This search goes through 13 crystals with the wurtzite structure to find one with a band gap of 2.34 eV, within 0.20 eV. Candidates are calculated one by one with vdW-DF-C09, using SIESTA 5.4.2. Before choosing, we collect what is already known. Earlier calculations provide the volume per atom for each candidate:

| candidate | volume per atom (Å³) |
|---|---|
| GaSb | 29.3 |
| BN | 6.0 |
| BP | 11.9 |
| GaN | 11.6 |
| BeTe | 22.4 |
| SiGe | 21.8 |
| GeS | 24.9 |
| BiSe | 31.0 |
| InSb | 35.3 |
| CuO | 11.1 |
| AlSb | 29.7 |
| AlN | 10.6 |
| SiC | 10.6 |

To decide which candidate to try, we use what is known about crystals with the wurtzite structure. Earlier results show that those with a larger volume per atom mostly have a smaller band gap. First, InSb is calculated. The result is a band gap of 0.00 eV. To raise the result, we choose a smaller volume per atom. The candidate SiGe (21.8 Å³) gives 0.44 eV. Too low. Following the rule of thumb, we pick SiC, with a smaller volume per atom of 10.6 Å³. The result is 2.22 eV. This crystal meets the target of 2.34 eV within the tolerance. The search ends here, after three runs.